Using CHGNet 0.3.0 in the chgnet package, we search for the biaxial strain in the (010) plane that gives NaMnPO4 (Pnma) a mean nearest-neighbour distance of 1.7578 Å, within 0.0010 Å. At settings other than -3, -1.5, 0, +1.5 and +3 %, no runs could be done.

We start at −1.5 %, which gives 1.7493 Å.
Up to this point the value was too low. It is known that stretching a crystal usually moves its atoms apart, so the search moved to +1.5 % and obtained 1.7663 Å.
A linear estimate based on the last two runs points to about 0.0 %. We therefore run at 0 %, the closest available setting, and obtain 1.7581 Å.
This is within the tolerance, so the search ended after three runs.